## Density among crystals that contain oxygen

The task is to find, among 9 crystals that contain oxygen, a crystal whose density is 6.12 g/cm³ to within 0.10 g/cm³. The density is computed with vdW-DF in SIESTA, one crystal after another. The table lists the mean atomic mass of the candidates, which is known in advance.

```
candidate  structure  mean atomic mass (u)
CsKBrNO8       I-4m2                  32.8
W3MoO12         Pmmm                  52.5
Al3InO6           R3                  29.2
Li2VMn3O8       C2/m                  25.5
Mn2BiSbO6         Cm                  53.7
NaI3O8           P-4                  44.3
Li2TiMoO6     P4/mmm                  25.4
LiTaO3           R3c                  47.2
Fe2BiSbO6         Cm                  53.8
```

Previous results for crystals that contain oxygen indicate that the density is mostly higher when the mean atomic mass is higher. That helps us choose among the candidates.

We start with CsKBrNO8 and obtain 3.08 g/cm³. As the value falls short of the target, the next candidate is chosen with a higher mean atomic mass. This is Mn2BiSbO6 (53.7 u), which yields 6.63 g/cm³. A linear estimate from the last two points suggests a mean atomic mass near 50.7 u. The closest remaining candidate is W3MoO12, at 52.5 u, which gives 6.12 g/cm³. This crystal matches the target of 6.12 g/cm³, and the search ends after three runs.